### Screening films with (110) faces by ionisation energy

We searched 11 films with (110) faces for one with an ionisation energy of 5.101 eV, within 0.100 eV, computing the ionisation energy of each candidate in turn with r2SCAN in the unnamed code. For each candidate the band gap is already known from earlier calculations:

| candidate | crystal structure | film | band gap (eV) |
|---|---|---|---|
| Sn(110) | diamond | 9.5 Å, H-capped | 0.783 |
| Ge(110) | diamond | 14.3 Å, H-capped | 0.815 |
| SnPbO3(110) | Cmcm | 6.2 Å | 2.158 |
| MgSiP2(110) | I-42d | 16.2 Å | 1.400 |
| InAgSe2(110) | I-42d | 6.6 Å | 1.753 |
| Sr2HfSiO6(110) | Fm-3m | 8.2 Å | 1.624 |
| TiO2(110) | C2/m | 7.2 Å | 3.256 |
| Rb2Se(110) | antifluorite | 5.7 Å | 2.049 |
| Cs3AlF6(110) | Fm-3m | 13.0 Å | 5.885 |
| MgO(110) | rock salt | 16.4 Å | 2.752 |
| ScInN2(110) | P4/mmm | 4.5 Å | 0.280 |

Earlier results for films with (110) faces show that those with a larger band gap mostly have a higher ionisation energy, which guides the choice among these candidates.

For Rb2Se(110), the first candidate, the ionisation energy is 3.244 eV. Too low, so a larger band gap was needed next. TiO2(110), with a band gap of 3.256 eV, yields 7.641 eV. A linear estimate from the last two results points to a band gap of about 2.559 eV. Among those left, MgO(110) (2.752 eV) is closest, with a result of 4.832 eV. Taken together, the results so far and the rule guiding the search place the wanted crystal at a band gap between 2.752 eV and 3.256 eV, but none of the remaining untried candidates falls in that range. The closest result was that of MgO(110), at 4.832 eV, so the search ends here after three runs without a match.